This section searches 11 crystals of four elements for one with a transverse speed of sound of 3.36 km/s within 0.08 km/s. Each candidate's transverse speed of sound is calculated in turn with PET-OMAD-S, using UPET 0.3.1. Each candidate's mean atomic mass is known beforehand and is given in the table below.

| candidate | mean atomic mass (u) |
|---|---|
| Mg2Cd2SeS3 (Cmmm) | 56.07 |
| Ta3Mo3CN5 (P2) | 76.06 |
| HfV2SiC4 (P3m1) | 44.56 |
| Ca2Mg4Te3S3 (C2/m) | 54.70 |
| Al3Ga3InN7 (Cm) | 35.93 |
| LuYCo6B4 (P6/mmm) | 55.06 |
| Zn3Hg3Se5S (P3m1) | 102.07 |
| CaMgSi2O6 (R-3) | 21.65 |
| Zn2CdTeS2 (P3m1) | 72.48 |
| ZrHf2Si3N8 (P1) | 46.04 |
| NbWSi3Ge (Amm2) | 72.27 |

In earlier work on crystals of four elements, those with a higher mean atomic mass were mostly found to have a lower transverse speed of sound. Candidates are picked with this in mind.

The search starts with Zn2CdTeS2, which gives 2.11 km/s.

With the value below the target, a candidate with a lower mean atomic mass is needed, and ZrHf2Si3N8 (46.04 u) gives 3.28 km/s.

This meets the target of 3.36 km/s to within tolerance, and the search among the crystals ends.